Tuning the mean nearest-neighbour distance of ScP2S4I (P4/mmm) by pressure

The question here is the pressure at which the mean nearest-neighbour distance of ScP2S4I (P4/mmm) comes to 2.3521 Å, within 0.0040 Å. It is answered by calculations with PET-MAD-S 1.6 in UPET 0.3.1. Calculations can be done at 0, 1.5, 3, 4.5 and 6 GPa and at no other setting.

A first calculation at 3 GPa yields 2.3824 Å. It is known that pressure usually brings the atoms closer together. With the current value too high, the search continues at 6 GPa, which yields 2.3502 Å. The search ends here, after two runs: 6 GPa gives 2.3502 Å, close enough to 2.3521 Å.